In this section I try to find which of 11 crystals of space group P2_1/m has a longitudinal speed of sound of 5.589 km/s to within 0.090 km/s, calculating the longitudinal speed of sound of one candidate after another with PET-OMat-S in UPET 0.3.1. From earlier calculations, the mean nearest-neighbour distance is available for every candidate, as shown in the following table.

```
candidate  mean nearest-neighbour distance (Å)
MnCoB2                                   1.966
HfNbSiGe                                 2.591
ZrHfSiGe                                 2.638
Ni3PdSi4                                 2.312
K6InAs3                                  3.091
CoPdB2                                   1.985
ZrHfNiP                                  2.494
WMoSi4                                   2.605
SiGeSnN4                                 1.816
TiIrSi2                                  2.443
Ni6MoSn                                  2.515
```

Among crystals of space group P2_1/m, previous results suggest that when the mean nearest-neighbour distance is larger, the longitudinal speed of sound is mostly lower, so this relation was used to select candidates. I started with WMoSi4, and its longitudinal speed of sound comes out as 7.282 km/s. The value is above the target, so the search moves to a candidate with a larger mean nearest-neighbour distance. This is K6InAs3, whose mean nearest-neighbour distance is 3.091 Å, and it gives 2.539 km/s. According to a straight line through the last two results, a mean nearest-neighbour distance of about 2.778 Å should meet the target. The closest of the remaining crystals is ZrHfSiGe, with 2.638 Å, which gives 5.154 km/s. This brings the search to an end without a result. The computed values and the rule behind the search point to a mean nearest-neighbour distance from 2.605 Å to 2.638 Å for the crystal we want, and the list of untried candidates contains nothing in that window. The closest we came was ZrHfSiGe, at 5.154 km/s.